This search covers 14 crystals that contain calcium. The goal is a formation energy of -1.9034 eV/atom, within 0.1000 eV/atom. Candidates are calculated one at a time with PBEsol in VASP.

The table below lists the mean nearest-neighbour distance of each candidate from earlier calculations.

| candidate | mean nearest-neighbour distance (Å) |
|---|---|
| SrCaFe4As4 (Cmmm) | 2.4609 |
| Ca6TeCN2 (P4/mmm) | 2.5182 |
| CaYGaO4 (I4mm) | 2.0139 |
| K3Ca2SbO6 (Fddd) | 2.2436 |
| Ca2HN (P-3m1) | 2.4454 |
| SrCaPb2O6 (P4/mmm) | 2.2760 |
| CaHfAu10 (P6/mmm) | 2.7930 |
| BaSr2Ca3Hg4 (Pm) | 3.2629 |
| Ca6As2Br3Cl3 (P-4m2) | 2.8514 |
| CaZnCdO3 (P3m1) | 2.0840 |
| Ca3Zr3In2C2 (P-4m2) | 2.5122 |
| Ca2ZrTiO6 (Pmm2) | 1.9996 |
| CaEu (P4/mmm) | 3.7455 |
| Ca2NbBiO6 (Pmm2) | 2.0435 |

Earlier results for crystals that contain calcium show a trend. Those with a larger mean nearest-neighbour distance mostly have a higher formation energy. We use this to choose the next candidate. The first calculation is for CaEu. It gives 0.0299 eV/atom. The result is above the target. The next candidate should have a smaller mean nearest-neighbour distance. We take Ca6As2Br3Cl3, whose mean nearest-neighbour distance is 2.8514 Å. It gives -1.9641 eV/atom. The value agrees with -1.9034 eV/atom within the tolerance. So this crystal is the one we wanted.